The aim here is to find the strain along [0001] under uniaxial stress for which CuPt (R-3m) has a volume per atom of 14.191 Å³, within 0.010 Å³, using PBE calculations in GPAW. Runs are limited to -2, -1, 0, +1 and +2 %, and no intermediate settings are available.

At 0 %, the starting point, the result is 14.046 Å³. So far the value is too low. It is known that stretching a crystal usually gives it more volume. The search therefore moves to +2 %, which gives 14.197 Å³. This agrees with the target of 14.191 Å³ within the tolerance, and the search ends after two runs. From an interpolation between the runs, exactly 14.191 Å³ would lie near +1.92 %.